This section seeks the strain along [0001] under uniaxial stress for which TaWCN (R3m) attains a density of 15.353 g/cm³, allowing a deviation of 0.020 g/cm³. The density is calculated with PBEsol using VASP. Runs were possible at -3, -1.5, 0, +1.5 and +3 % only, and the discussion below is confined to these settings.

As a starting point, the calculation at 0 % gives 15.202 g/cm³. At −3 %, the calculation gives 15.399 g/cm³. This setting was selected because the preceding value was too low and because stretching a crystal usually lowers its density. With the target bracketed by the runs at −3 % and 0 %, the next setting, −1.5 %, is taken from between them. It yields 15.300 g/cm³. It follows that none of the available settings satisfies the criterion. The target of 15.353 g/cm³ lies between the values obtained at −3 % and −1.5 %, two neighbouring settings, but each deviates by more than the tolerance. The smaller deviation belongs to −3 %, at 15.399 g/cm³. By linear interpolation, the target would be reached at approximately −2.3 %.

The table that follows records each run in turn, from the first to the last.

| strain (%) | density (g/cm³) |
|---|---|
| 0 | 15.202 |
| −3 | 15.399 |
| −1.5 | 15.300 |